Pressure as a control of the lattice parameter c in Ni7PtSi8 (Cm)

The aim is the pressure that brings the lattice parameter c of Ni7PtSi8 (Cm) to 5.2025 Å within 0.0030 Å. The calculations use PBE in VASP 6.6.1. Calculations are available only at 0, 2.5, 5 and 7.5 GPa.

A first run at 0 GPa returns 5.2654 Å.

The value so far is too high. Since pressure usually shortens the lattice parameters, the next run used 2.5 GPa, which gave 5.2435 Å.

The linear estimate from the last two runs places the target near 7.2 GPa. We run at 7.5 GPa, the closest available setting, and obtain 5.2032 Å.

This value falls within the tolerance, and no further runs are needed.